We look for a crystal among 9 crystals that contain silver with a formation energy of −0.5124 eV/atom. A deviation of up to 0.0400 eV/atom is accepted. Each candidate is calculated separately with the unnamed plane-wave code at the r2SCAN level. The mean atomic mass is already known for every candidate. It is listed below.

| candidate | structure | mean atomic mass (u) |
|---|---|---|
| Ta3Ag | Cu3Au type | 162.68 |
| Mg2GaAgSe4 | I-42m | 67.76 |
| MgScTlAg | F-43m | 95.38 |
| CuAgAuSn | Pmmm | 121.77 |
| FeAg2GeSe4 | Pmn2_1 | 82.51 |
| AgBr | zinc blende | 93.89 |
| Ca3Ag3AsP2 | P-62c | 64.52 |
| La2CuAg | P4/mmm | 112.31 |
| V2AgSb3 | P-4m2 | 95.84 |

The choice is guided by earlier results for crystals that contain silver. They show that a higher mean atomic mass mostly comes with a higher formation energy.

For La2CuAg, the first candidate, we get −0.1898 eV/atom.

Too high. We move to a lower mean atomic mass and try AgBr (93.89 u). The result is −0.5156 eV/atom.

This crystal matches the target within the tolerance. The search is done.